Crystals of space group P-31m that contain oxygen: screening by volume per atom

Calculations with PBEsol in VASP are used to identify, among 12 crystals of space group P-31m that contain oxygen, a crystal with a volume per atom of 14.71 Å³, within 0.20 Å³. Candidates are taken one at a time. The candidates and their known mean atomic mass are listed below.

| candidate | mean atomic mass (u) |
|---|---|
| CaTa2O6 | 55.33 |
| Li6Ta2NbO6 | 39.50 |
| PbAs2O6 | 50.34 |
| ScGa2In3Cu6O12 | 45.92 |
| CaSb2O6 | 42.18 |
| AlGaCu2O4 | 35.97 |
| PbSb2O6 | 60.75 |
| SrSb2O6 | 47.46 |
| La2MoO6 | 52.20 |
| LaCrTeO6 | 46.06 |
| SrPd2O6 | 44.05 |
| BaSb2O6 | 52.98 |

Earlier results for crystals of space group P-31m that contain oxygen show that a higher mean atomic mass mostly goes with a larger volume per atom. This tendency guided the choice of candidates.

The first candidate is CaTa2O6, with a calculated volume per atom of 13.23 Å³.

Since the result is too low, PbSb2O6 is chosen next for its higher mean atomic mass of 60.75 u. Its calculated value is 14.69 Å³.

The target is met by PbSb2O6, at 14.69 Å³, after two runs.